Finding a crystal with a given ionisation energy among films with (110) faces

Here the question is which of 9 films with (110) faces reaches an ionisation energy of 6.14 eV within 0.09 eV, answered by calculating one candidate at a time with PBE0@PBE in GPAW 26.7.0. All crystal structures were relaxed beforehand with PBEsol.

Listed below is the band gap for each candidate, as known from earlier calculations.

```
candidate      crystal structure                    film  band gap (eV)
K2SiF6(110)                Fm-3m                   8.6 Å           9.66
GaP(110)                       –  10 Å, P at the surface           2.22
AlP(110)             zinc blende                  13.6 Å           2.36
MgZnO2(110)                    –  8 Å, Zn at the surface           3.77
Lu2Si2O7(110)               C2/m                  15.9 Å           6.71
ZnSe2(110)                  Pa-3                   8.8 Å           2.55
PbTe(110)              rock salt                  13.6 Å           1.80
NaC(110)                I4_1/acd                   7.1 Å           5.32
ZrHfO4(110)               I4_1/a                   3.6 Å           6.30
```

For films with (110) faces, earlier results indicate that the ionisation energy is mostly higher where the band gap is larger. This relation was used to choose candidates.

For NaC(110), the first candidate, the result is 6.26 eV. The value lies above the target. The search therefore moves to MgZnO2(110), whose band gap of 3.77 eV is smaller, and obtains 6.31 eV. With MgZnO2(110), the result departs from the target instead of approaching it, so the band gap cannot be the only factor. As the value is above the target, ZnSe2(110) is chosen next for its smaller band gap of 2.55 eV, and it gives 6.16 eV. This crystal is therefore the one sought, and the search ends here.